## Search over biaxial strain in the (001) plane for a target in-plane stress of Al2B3N5 (C2)

For Al2B3N5 (C2), the biaxial strain in the (001) plane is varied until the in-plane stress comes to -9.687 GPa, within 2.000 GPa. The calculations use PBEsol in VASP. No settings other than -3, -1.5, +1.5 and +3 % can be run.

A first calculation at +3 % yields 15.880 GPa. Because more stretching needs more tensile stress, a value that is too high calls for a move toward +1.5 %. That run gives 8.263 GPa.

The last two results, joined by a straight line, reach the target at about -2.0 %. At -1.5 %, the nearest available setting, the result is -9.351 GPa. With -9.351 GPa at -1.5 %, the target is met after three runs.

All runs described above are listed below in the order in which they were made.

| strain (%) | in-plane stress (GPa) |
|---|---|
| 3 | 15.880 |
| 1.5 | 8.263 |
| -1.5 | -9.351 |